Here the question is which of 13 crystals that contain gallium gives a band gap of 2.7 eV. A deviation of 0.2 eV is allowed. The band gap is calculated candidate by candidate, using PBEsol in VASP 6.6.1. We start from known values. Earlier calculations give the volume per atom of all candidates, listed here.

```
candidate    structure  volume per atom (Å³)
GaIn3Hg2Se8         C2                  27.7
LaSc2GaO6           R3                  11.9
ScGaO3              R3                  11.1
AlGa2InSb3P         P1                  27.9
ZrGaP2F          P-6m2                  19.0
SrGa2Pt3        P6/mmm                  18.1
BaAlGaBr2O3      P-62c                  18.6
Ga3AgSn            R3m                  19.4
ScGaBi2O6          R-3                  12.7
Ga2InP3          I-4m2                  21.8
Hf4AlGaC2        P-6m2                  16.1
BaGaSiH           P3m1                  19.9
GaAlN2        I4_1/amd                   8.9
```

The choice is guided by earlier results. In crystals that contain gallium, the volume per atom and the band gap mostly move in opposite directions. A larger volume per atom points to a smaller band gap. The first candidate is GaIn3Hg2Se8. Its band gap comes out at 0.6 eV. The value is too low. The next crystal, BaGaSiH, has a smaller volume per atom: 19.9 Å³. It gives 0.4 eV. This step went the wrong way. BaGaSiH was chosen for its volume per atom, but the result moved away. The volume per atom alone does not decide. The search continues. Since the value is too low, we pick a candidate with a smaller volume per atom. That is LaSc2GaO6, at 11.9 Å³, which yields 4.3 eV. Draw a straight line through the last two results. It reaches the target near a volume per atom of 15.2 Å³. The closest remaining candidate is Hf4AlGaC2, with 16.1 Å³. Its result is 0.0 eV. A linear estimate points to a volume per atom of roughly 13.5 Å³. Of the remaining crystals, ScGaBi2O6 is closest, with 12.7 Å³. The calculation gives 2.6 eV. This is the crystal we were looking for.